### Which crystal to pick among crystals of three elements for a target Debye temperature

Which of 17 crystals of three elements has a Debye temperature of 205.3 K, within 30.0 K? The Debye temperature was calculated with r2SCAN+rVV10 in the unnamed plane-wave code, one candidate at a time. For reference, here is the mean nearest-neighbour distance of every candidate, taken from previous calculations.

```
candidate         mean nearest-neighbour distance (Å)
Ge2SeS (R-3m)                                    2.72
YIn2N3 (P-3m1)                                   2.36
Y2Si2O7 (P2_1/m)                                 1.72
AgAu3O2 (R-3m)                                   2.06
InCuSe2 (I-42d)                                  2.46
GaAlN2 (P-4m2)                                   1.90
Al3As2P (P3m1)                                   2.41
MgCoO3 (R-3)                                     1.88
GaAlP2 (P-4m2)                                   2.36
Y2Si2O7 (P2_1/c)                                 1.74
CsAgO (I4/mmm)                                   2.35
Al4As3P (Amm2)                                   2.41
ZnBe3O4 (I-42m)                                  1.69
Sc3GaN4 (Pmmm)                                   2.19
WPbO4 (I4_1/a)                                   1.92
CsAuO (I4/mmm)                                   2.35
Sn3PbTe4 (Pm-3m)                                 3.19
```

Earlier data on crystals of three elements point the way here. Those with a larger mean nearest-neighbour distance mostly show a lower Debye temperature.

The search begins with Sc3GaN4, which gives 813.8 K. Since the value is too high, the next candidate should have a larger mean nearest-neighbour distance. That is Sn3PbTe4, at 3.19 Å, and it yields 217.7 K. This crystal is the one we were looking for, so the search stops here.